Si2GeO6 (C222): the biaxial strain in the (100) plane required for a specified minimum direct gap

We searched for the biaxial strain in the (100) plane that brought the minimum direct gap of Si2GeO6 (C222) to 4.804 eV, within 0.020 eV, using PBEsol calculations performed with Quantum ESPRESSO. The grid of settings comprised -2, -1, 0, +1 and +2 % only.

A first calculation was made at 0 % and gave 4.653 eV.

Since the value was below the target and one run gave no indication of direction, a second calculation was performed at -2 %, yielding 4.812 eV.

This was within the tolerance, and the search ended.